# A search over the pressure for a target volume per atom of NaZn2 (P6/mmm)

The task is to find the pressure that brings the volume per atom of NaZn2 (P6/mmm) to 15.490 Å³, within 0.200 Å³. Each run is a calculation with PBEsol in GPAW. Only the settings 0, 4, 8 and 16 GPa can be computed. Values between them are not available.

The first setting is 4 GPa. It gives 16.391 Å³. So far the result is too high. It is known that pressure lowers the volume per atom. The search therefore moves to 16 GPa. The value there is 14.071 Å³. The last two runs define a straight line. It meets the target at roughly 8.7 GPa. The closest setting available is 8 GPa, with a result of 15.400 Å³. This is within the tolerance. No further run is needed.

The following table summarises the runs. The order is that in which they were carried out.

| pressure (GPa) | volume per atom (Å³) |
|---|---|
| 4 | 16.391 |
| 16 | 14.071 |
| 8 | 15.400 |